Using r2SCAN in VASP 6.6.1, we searched for the biaxial strain in the (100) plane giving a density of 11.31 g/cm³ for HfTa2Ge6 (C222), to within 0.03 g/cm³. Only the settings -3, -2, -1 and 0 % were accessible to the calculations.

At 0 %, the first result was 10.96 g/cm³. The value was too low. Since stretching a crystal usually lowers its density, the next run used -1 %, which gave 11.13 g/cm³.

Following a straight line through the previous two runs to about -2.1 %, we ran at the nearest setting, -2 %, and obtained 11.31 g/cm³. It was within the tolerance, so the search stopped there.